**Locating the strain along [010] under uniaxial stress that yields a desired band gap for TaNb2VO10 (Pm)**

Using VASP with HSE06, we search for the strain along [010] under uniaxial stress that brings the band gap of TaNb2VO10 (Pm) to 2.843 eV within 0.010 eV. The structures used here were obtained from an earlier relaxation with PBE. Only the settings -2.4, -1.2, 0, +1.2 and +2.4 % are admissible for the calculations.

We start at 0 % and obtain 2.820 eV. The value is too low. To learn which way to move, a second run at −1.2 % is made, giving 2.878 eV. The target of 2.843 eV lies between the results for the neighbouring settings −1.2 % and 0 %, but neither is within the tolerance. The closest is 0 %, with 2.820 eV. Linear interpolation between the two places the target at about −0.5 %.